Determination of the strain along [110] under uniaxial stress at which Si2GeC (P-4m2) attains a prescribed mean nearest-neighbour distance

The following question is considered: at which strain along [110] under uniaxial stress is a mean nearest-neighbour distance of 2.0553 Å obtained for Si2GeC (P-4m2), within 0.0006 Å? It is answered by calculations with LDA in VASP. The settings open to calculation are restricted to -1.6, -0.8, 0, +0.8 and +1.6 %.

At -0.8 %, the first run yields 2.0499 Å. Because the current result is too low and stretching a crystal usually moves its atoms apart, the search proceeds to +0.8 %. The value found there is 2.0554 Å. Since this falls within the tolerance, the search is complete, two runs having been made. The setting at which exactly 2.0553 Å would be reached is estimated by interpolation between the runs as about +0.771 %.